At which shear strain ε_xy does the minimum direct gap of BN (zinc blende) come to 8.54 eV, within 0.03 eV? We answer this with calculations using LDA in the unnamed plane-wave code. The setup permits runs at 0, +0.29, +0.57, +0.86, +1.14, +1.43, +1.71 and +2 %. No intermediate or further settings enter the calculation.

We start at 0 % and obtain 8.83 eV.

The value from the first run is too high. That run used an extreme setting, so the search moves to the one side left open and tries +0.86 %. The result is 8.55 eV. The value falls within the tolerance. We stop the search.